**Search of crystals that contain gallium for a wanted band gap**

A crystal with a band gap of 3.284 eV, within 0.070 eV, was sought among 13 crystals that contain gallium. The band gap was calculated for one candidate after another with revTPSS in VASP. Structural relaxation had been carried out beforehand with PBE. The candidates are listed below together with their mean atomic mass, known from before.

| candidate | mean atomic mass (u) |
|---|---|
| GaBSb2 (R3m) | 81.01 |
| ScGa2B3N6 (P3m1) | 25.07 |
| AlGa5P6 (Pm) | 46.79 |
| Al3Ga2AsP4 (R3m) | 41.92 |
| CaAl2GaAs (P3m1) | 47.74 |
| YAlGa2N4 (Pm) | 38.92 |
| Ga3Au3Bi2 (Pmm2) | 152.25 |
| TaGaC2 (P6_3mc) | 68.67 |
| NbGaGeC (R3m) | 61.82 |
| GaBAs2 (R3m) | 57.59 |
| Al2GaBN4 (P3m1) | 23.82 |
| GaInBiAs (Pmm2) | 117.11 |
| Ga3InAs4 (Cm) | 77.96 |

The candidates were chosen with the help of earlier results for crystals that contain gallium, in which a higher mean atomic mass mostly goes together with a smaller band gap.

The first calculation was done for Al3Ga2AsP4 and gave a band gap of 1.104 eV.

Too low, so the search moved to a lower mean atomic mass, choosing Al2GaBN4 at 23.82 u. It gave 3.244 eV.

The target is met by Al2GaBN4, which gave 3.244 eV. The search took two runs.